The aim is to find the biaxial strain in the (100) plane at which ZrPtS4 (P2/m) has an effective hole mass of 0.668 mₑ within 0.004 mₑ, using r2SCAN+D3(BJ) calculations in VASP. Runs are available only at -1, 0, +1 and +2 %.

At 0 %, the starting point, the result is 0.638 mₑ. Below target. A second point at -1 % is needed to see the direction and gives 0.634 mₑ.

The step went the wrong way. At +1 %, on the other side, the result is 0.667 mₑ. This meets the target of 0.668 mₑ within the allowed deviation. No further runs are needed.

All runs are collected in the following table, in the order of calculation.

| strain (%) | hole mass (mₑ) |
|---|---|
| 0 | 0.638 |
| -1 | 0.634 |
| 1 | 0.667 |